This section determines, by r2SCAN+D3(BJ) calculations in the unnamed plane-wave code, the share of Se replaced by S that brings the density of Bi2TeSe2 (R-3m) to 7.44 g/cm³ with a tolerance of 0.03 g/cm³. The set of permitted settings is limited to 0, 25, 50, 75 and 100 %, and any run must use one of these.

The first run, at 100 %, gives 7.02 g/cm³. The first run was made at one end of the range of settings, and its value came out too low. Only settings on one side of it therefore remain, so 75 % was run next, giving 7.16 g/cm³.

On a linear estimate from the two most recent runs, the target lies near 25 %. A run at 25 %, the nearest available setting, gives 7.43 g/cm³. The target is reached to within tolerance, and the search ends.

The following table sets out all of the runs above, in the order in which they were performed.

```
share replaced (%)  density (g/cm³)
100                            7.02
75                             7.16
25                             7.43
```